Here is our question. At which pressure does the band gap of PbTiO3 (cubic perovskite) reach 1.55 eV, within 0.01 eV? We answer it with PBEsol calculations in Quantum ESPRESSO 7.5. Only the following settings can be chosen for a run: 0, 4, 8 and 12 GPa.

We begin at 0 GPa. The first run gives 1.58 eV.

The first run sat at one end of the range of settings, and its result came out too high. That leaves settings on one side only. The next run, at 8 GPa, gives 1.52 eV.

Draw a straight line through the last two runs. It reaches the target at about 4.0 GPa. The nearest available setting is 4 GPa, which gives 1.55 eV.

This is within the tolerance. So the search stops here.